Searching among crystals of space group P2/m for a target mean nearest-neighbour distance

I searched 10 crystals of space group P2/m for one with a mean nearest-neighbour distance of 2.374 Å, allowing 0.007 Å either way. The mean nearest-neighbour distance of each candidate came from a separate PBE+D3(BJ) calculation in VASP 6.6.1.

What we did know from the start is the mean atomic mass of each crystal:

```
candidate   mean atomic mass (u)
VCrS4                      38.53
VSnSe2S2                   65.29
TaSnSe2S2                  86.95
ZrHfTaNbS8                 66.67
NbSnSe2S2                  72.28
PtWS4                      84.53
Zr2HfSnS8                  61.34
ScAgCl4                    49.10
HfTiTe2Se2                106.58
ZrTaNbPtS8                 68.05
```

Among crystals of space group P2/m, a higher mean atomic mass has mostly gone with a larger mean nearest-neighbour distance in earlier results. I used that to guide the choice.

The first candidate is NbSnSe2S2, and its mean nearest-neighbour distance comes out at 2.556 Å.

Too high, so the next choice is a crystal whose mean atomic mass is lower. That is VCrS4, at 38.53 u, and it comes out at 2.318 Å.

From a linear estimate based on the last two results, a mean atomic mass of about 46.47 u is needed. Among the remaining crystals ScAgCl4, at 49.10 u, is nearest to that. It gives 2.524 Å.

So the search ends here with no hit. It is worth seeing how that conclusion is reached. The results and the guiding rule together say the wanted crystal should have a mean atomic mass between 38.53 u and 49.10 u, and when I checked the candidates we had not run yet, none of them fell between those values. The closest result was VCrS4's, at 2.318 Å.